Finding a suitable bulk modulus among crystals that contain gallium

Using SevenNet-0 in SevenNet 0.13.0, we calculate the bulk modulus of 11 crystals that contain gallium one at a time until one reaches 157.8 GPa, within 5.0 GPa.

Earlier calculations give the formation energy of each candidate, as listed in the following table.

```
candidate,structure,formation energy (eV/atom)
GaInCu2O4,Imm2,-1.2449
Al3GaIn2P2N4,P1,-0.4557
AlGaCdS4,P2,-0.8387
Sc2GaInO6,R32,-2.5969
La2AlGaO6,C2/m,-3.0239
Ga2CuAgTe2Se2,C2,-0.3731
ZnGa4CdO8,F-43m,-1.7262
Sc2GaInS6,R3,-1.1765
LiGaSn2O6,R3,-1.7527
ScAlGa6O12,P1,-2.1975
Al3GaCd2S8,C2,-0.9142
```

The choice of candidates is guided by earlier results for crystals that contain gallium, in which a higher formation energy usually came with a lower bulk modulus.

We begin with Sc2GaInS6, for which the calculation gives 76.3 GPa. This is too low, so a crystal with a lower formation energy is chosen next: Sc2GaInO6, with a formation energy of -2.5969 eV/atom. It gives 171.2 GPa. The last two results, joined by a straight line, point to a formation energy of about -2.3963 eV/atom. We take ScAlGa6O12, whose formation energy of -2.1975 eV/atom is closest, and obtain 149.0 GPa. Taken together, the results so far and the rule that guided the search place the wanted crystal at a formation energy between -2.5969 eV/atom and -2.1975 eV/atom. None of the untried candidates falls in that range, so the search ends here without a match. The closest result came from ScAlGa6O12, with 149.0 GPa.